Locating a target effective hole mass among crystals of space group C2/m

Calculations with PBEsol in SIESTA are made for one candidate at a time, to find which of 13 crystals of space group C2/m has an effective hole mass of 0.86 mₑ within 0.07 mₑ. All calculations were performed on structures relaxed with PBE. The candidates are listed below together with their band gap, taken from earlier calculations.

```
candidate   band gap (eV)
Al2Ga2SiO8           3.05
Ca4TeCI2             0.98
Al5InN6              3.20
ScAlO3               3.94
Zn2P2O7              3.71
LaY5Nb2O14           2.85
AlGa2In3N6           0.59
V2Zn2O7              2.31
YAl5N6               1.67
Al2GaIn3N6           0.99
YAl3N4               1.68
Sc2AlN3              0.41
Sc2AlInN4            1.52
```

For crystals of space group C2/m, a larger band gap has mostly been found together with a larger effective hole mass. The next candidate is chosen on this basis.

The search starts with ScAlO3, giving 2.22 mₑ. Since the target has been exceeded, YAl3N4 is chosen for its smaller band gap of 1.68 eV, and it gives 0.52 mₑ. The last two results, joined by a straight line, suggest a band gap of about 2.13 eV. Among those left, V2Zn2O7 (2.31 eV) is closest, and it gives 1.82 mₑ. The search ends without a match. The band gap of the wanted crystal is placed between 1.68 eV and 2.31 eV by the results so far and by the rule that guided the search. None of the candidates not yet tried lies in that range. Closest was YAl3N4, at 0.52 mₑ.